# Biaxial strain in the (0001) plane required for a given strain normal to the plane in AlGaIn2P4 (R3m)

The biaxial strain in the (0001) plane at which AlGaIn2P4 (R3m) attains a strain normal to the plane of 0.600 %, within 0.100 %, is sought through calculations with GFN1-xTB in tblite 0.8.0. The runs are restricted to -1.6, -0.8, +0.8 and +1.6 %.

Run one, at +1.6 %, gives −1.062 %.

With the current value too low, the search moves to +0.8 %, because a crystal that is stretched in a plane usually gets thinner across it. This setting gives −0.535 %.

By a straight line through the two latest runs, the target lies at about −0.92 %, so −0.8 % is next, giving 0.551 %.

This meets the target within the tolerance and concludes the search.